We want a crystal with a minimum direct gap of 3.013 eV, give or take 0.100 eV, from a set of 12 crystals of space group Cc. Each candidate gets its own PBEsol calculation in VASP. The geometries used here had been relaxed with PBE first. Already known for all candidates is the mean atomic mass, listed below.

| candidate | mean atomic mass (u) |
|---|---|
| Au2BiSbS4 | 107 |
| Hf2SiN4 | 63 |
| SiGeO4 | 27 |
| BaSeS | 83 |
| SiGeN2O | 29 |
| Ge2SiN4 | 33 |
| Lu4NbAlO10 | 61 |
| AlGaInN3 | 42 |
| Ga2S3 | 47 |
| Au2BiSbSe4 | 130 |
| Ag2GeS3 | 64 |
| InHgAsS3 | 81 |

The choice is guided by earlier results for crystals of space group Cc. There, crystals with a higher mean atomic mass mostly had a smaller minimum direct gap.

1. The search opens with Ga2S3, whose minimum direct gap is 1.502 eV.
2. The result is too low. We move to SiGeO4, whose mean atomic mass is lower at 27 u, and get 4.277 eV.
3. The linear estimate is a mean atomic mass of about 36 u. Ge2SiN4, whose mean atomic mass is 33 u, comes nearest and gives 2.408 eV.
4. That is below the target. A crystal with a lower mean atomic mass should help, so SiGeN2O (29 u) is next, giving 3.596 eV.

After four runs, nothing fits. Judging from the results and the search rule, the mean atomic mass we need should lie between 29 u and 33 u, and no candidate left to try has a value there. Nearest was SiGeN2O, with 3.596 eV.